We look for an effective electron mass of 0.520 mₑ, within 0.030 mₑ, among 14 crystals of space group P-3m1. One crystal is calculated at a time. The method is GLLB-SC, and the program is GPAW. The crystal structures were relaxed with PBE before these calculations. Earlier calculations give the minimum direct gap for every candidate. They are listed here.

```json
[
  {"candidate": "Ba2MgF6", "minimum direct gap (eV)": 10.97},
  {"candidate": "Ba2MgBr6", "minimum direct gap (eV)": 6.30},
  {"candidate": "BaSrMg4As4", "minimum direct gap (eV)": 2.80},
  {"candidate": "CsAu3O2", "minimum direct gap (eV)": 3.40},
  {"candidate": "Sc2AlN3", "minimum direct gap (eV)": 3.17},
  {"candidate": "Y2O3", "minimum direct gap (eV)": 7.57},
  {"candidate": "BaSrMg4Bi4", "minimum direct gap (eV)": 1.32},
  {"candidate": "BaSrMg4Sb4", "minimum direct gap (eV)": 2.53},
  {"candidate": "ScInCu2O4", "minimum direct gap (eV)": 2.55},
  {"candidate": "AlInCu2Se4", "minimum direct gap (eV)": 1.58},
  {"candidate": "CsLi3O2", "minimum direct gap (eV)": 5.69},
  {"candidate": "Ba2NF", "minimum direct gap (eV)": 3.63},
  {"candidate": "BaCd2P2", "minimum direct gap (eV)": 1.47},
  {"candidate": "BaSr2MgGe2O8", "minimum direct gap (eV)": 6.82}
]
```

Earlier results for crystals of space group P-3m1 show a trend. Those with a larger minimum direct gap mostly have a larger effective electron mass. This trend guides the choice of candidates.

The first candidate is Ba2MgF6. Its effective electron mass comes out as 0.557 mₑ.

The value exceeds the target. The search moves to a smaller minimum direct gap. Y2O3 has 7.57 eV and gives 0.898 mₑ.

Y2O3 did not follow the tendency. Its result is further from the target. The minimum direct gap is not the whole story, and the search goes on. Since the value is too high, the next candidate is CsLi3O2, with a smaller minimum direct gap of 5.69 eV. Its result is 0.582 mₑ.

The value is too high. The next crystal, Ba2NF, has a smaller minimum direct gap of 3.63 eV. The result is 0.702 mₑ.

The result for Ba2NF moved away from the target, against the rule of thumb. So the minimum direct gap is not all that counts. The search goes on. Since the result is too high, I moved to a crystal with a smaller minimum direct gap, namely ScInCu2O4 (2.55 eV), which gives 0.518 mₑ.

The result is within the tolerance of the target. This crystal is the answer, found after five runs.